The workflow calculates the Debye temperature of 10 crystals of four elements, one at a time. It stops when a result lies within 10.00 K of 172.66 K. The calculations use PET-OMAD-S+D3(BJ) in UPET. Each candidate has a mean nearest-neighbour distance from earlier calculations. These values are collected in the following table.

| candidate | structure | mean nearest-neighbour distance (Å) |
|---|---|---|
| LiInCd2Se4 | I-42m | 2.518 |
| Sc2Al3GaN6 | Cm | 2.039 |
| Zn5Te2Se2S | Imm2 | 2.432 |
| SiGeSe2S2 | P1 | 2.198 |
| TiSiGeN4 | Pm | 1.788 |
| Zn2BeSeS2 | I-4m2 | 2.229 |
| Cd6TeSe3S2 | P3m1 | 2.571 |
| Mg5Te2Se2S | Imm2 | 2.561 |
| Zn5TeSeS3 | Imm2 | 2.359 |
| Zn5CdTe3Se3 | P3m1 | 2.494 |

The choice of candidates is guided by earlier results for crystals of four elements. In these, the Debye temperature is mostly lower when the mean nearest-neighbour distance is larger.

The search starts with TiSiGeN4. The result is 510.94 K. The value is too high. SiGeSe2S2 is calculated next, because its mean nearest-neighbour distance of 2.198 Å is larger. The result is 247.07 K. A straight line through the last two results puts the target at a mean nearest-neighbour distance of about 2.314 Å. Among the remaining candidates, Zn5TeSeS3 comes nearest, at 2.359 Å. It gives 295.65 K. The result for Zn5TeSeS3 moved away from the target, against the rule of thumb. So the mean nearest-neighbour distance is not all that counts. The search continues. Since the value is too high, the next crystal needs a larger mean nearest-neighbour distance. Zn5CdTe3Se3 has a mean nearest-neighbour distance of 2.494 Å. Its calculated value is 217.47 K. The last two results define a straight line in mean nearest-neighbour distance. This line meets the target near 2.571 Å. Cd6TeSe3S2 is nearest to that, at 2.571 Å, and gives 175.74 K. This crystal is the one that was looked for. The search ends here.